We search 9 crystals that contain titanium for a Debye temperature of 476.5 K, within 10.0 K. Candidates are calculated one by one with PBEsol in VASP. Each candidate's mean nearest-neighbour distance, taken from earlier calculations:

| candidate | mean nearest-neighbour distance (Å) |
|---|---|
| Mg4TiN4 (P-43m) | 2.07 |
| TiNbRu6 (P4/mmm) | 2.69 |
| HfTi2CN2 (P3m1) | 2.15 |
| TiAlCu (P3m1) | 2.66 |
| HfTi2N3 (P-3m1) | 2.14 |
| HfTi3N4 (Pm-3m) | 2.15 |
| Ti3InN (Pm-3m) | 2.25 |
| TiTaAl2 (Pmmm) | 2.79 |
| TiRu2Si (P4/mmm) | 2.57 |

A guide for crystals that contain titanium: when the mean nearest-neighbour distance is larger, the Debye temperature is mostly lower. Earlier results show this. Mg4TiN4 is tried first. Its Debye temperature is 734.8 K. The result exceeds the target, so a larger mean nearest-neighbour distance is needed. TiRu2Si has 2.57 Å and gives 557.5 K. That is too high. So we take a crystal with a larger mean nearest-neighbour distance: TiNbRu6, at 2.69 Å. It gives 473.2 K. So this crystal is the one. The search took three runs.